# Which biaxial strain in the (0001) plane gives Si3Ge3N8 (P-6) the density we want?

For Si3Ge3N8 (P-6), which biaxial strain in the (0001) plane gives a density of 4.399 g/cm³, within 0.020 g/cm³? I find out by running PET-MAD-S 1.6+D3(BJ) calculations in UPET. For this exercise, runs are possible at -3, -1.5, 0, +1.5 and +3 % only.

At +1.5 %, the first result is 4.283 g/cm³. The current result is too low. I use the fact that stretching a crystal usually lowers its density to choose the side, and run 0 %. The result is 4.385 g/cm³. At 0 % I get 4.385 g/cm³, which meets the target of 4.399 g/cm³. The search took two runs.